At which biaxial strain in the (100) plane does the volume per atom of ZrO2 (Pca2_1) reach 11.76 Å³, within 0.02 Å³? Calculations with PET-OMat-S in UPET answer this. The available runs use -1, 0, +1 and +2 %, and nothing lies in between.

A first run at 0 % returns 11.60 Å³. So far the value is too low. We know that stretching a crystal usually gives it more volume. This points to +1 % as the next setting, and it yields 11.75 Å³. That is close enough to the target of 11.76 Å³, and the search ends here.